# Targeting a specified mean nearest-neighbour distance in Pb4TeSe2S (R3m) through control of biaxial strain in the (0001) plane

This search seeks the biaxial strain in the (0001) plane for which Pb4TeSe2S (R3m) has a mean nearest-neighbour distance of 3.085 Å, with a tolerance of 0.001 Å. Each run is a PET-OMat-S calculation performed in UPET. Within this study, a crystal can be evaluated at -1, -0.5, 0, +0.5 and +1 % only.

The search begins at 0 %, where the result is 3.096 Å.
The result up to this point is too high. Given that stretching a crystal usually moves its atoms apart, the setting -0.5 % is examined next. It gives 3.090 Å.
A linear estimate from the last two runs places the target near -0.92 %. The closest setting available is -1 %, which yields 3.085 Å.
The result lies within the tolerance, so the search is concluded.

For reference, all runs discussed so far are collected below, in chronological order.

```
strain (%)  mean nearest-neighbour distance (Å)
0                                         3.096
-0.5                                      3.090
-1                                        3.085
```